Calculations with PBEsol in VASP 6.6.1 are used to find the pressure at which Co7Cu2Ag3 (P3m1) has a lattice parameter c of 25.2390 Å, to within 0.0200 Å. No settings other than 0, 2.5, 5 and 10 GPa were considered in the runs.

A first run at 0 GPa gives 25.3696 Å. So far the value is too high. 5 GPa is tried next, since pressure usually shortens the lattice parameters. It gives 25.1103 Å. Linear estimation from the last two results gives about 2.5 GPa. At 2.5 GPa, the nearest setting available, 25.2348 Å is obtained. The target of 25.2390 Å is met within the tolerance, and the search is stopped.